The target is an effective electron mass of 0.40 mₑ, within 0.02 mₑ, among 15 crystals of space group Pm. Each candidate's effective electron mass is calculated in turn with PBE+D3(BJ) in the unnamed plane-wave code. Below is the band gap of each candidate, taken from earlier calculations.

| candidate | band gap (eV) |
|---|---|
| GaInSe2 | 0.474 |
| GaIn3SeS3 | 0.693 |
| In4Se3S | 0.423 |
| GaIn3Se4 | 0.309 |
| GaIn3Se2S2 | 0.541 |
| Cd2Bi2BrClO4 | 2.787 |
| Bi4SeS5 | 0.473 |
| ZnSnF6 | 1.839 |
| In8Se5S3 | 0.523 |
| As4Se2S2BrCl3 | 1.229 |
| ZrPtSe2S2 | 0.339 |
| As2SeSBrCl | 1.236 |
| In4Te2SeS | 0.318 |
| GaIn3S4 | 0.808 |
| ScBiSb2Te6 | 0.457 |

The choice of candidates rests on earlier results for crystals of space group Pm: those with a larger band gap mostly have a larger effective electron mass. I started with GaIn3SeS3. Its effective electron mass comes out as 0.14 mₑ. That is too low, so the next candidate has a larger band gap: ZnSnF6, at 1.839 eV. It gives 0.47 mₑ. The result is above the target, so I took As4Se2S2BrCl3, with a smaller band gap of 1.229 eV. It gives 0.39 mₑ. So this crystal is the one that was wanted, and no further candidates need to be checked.